**Tuning the band gap of ZnO (rock salt) by share of Zn replaced by Mg**

Target: a band gap of 1.37 eV for ZnO (rock salt), within 0.20 eV. Parameter: share of Zn replaced by Mg. Method: PBE in GPAW. Permitted settings for the runs: 0, 25, 50, 75 and 100 %.

The first run, at 0 %, gives 0.77 eV. The first run used a setting at one end of the range, and its result was too low. Only settings on one side of it remain, so 50 % is run next. It gives 1.48 eV.

The deviation from the target is within the tolerance, which ends the search. By interpolation between the calculated points, exactly 1.37 eV corresponds to roughly 42.3 %.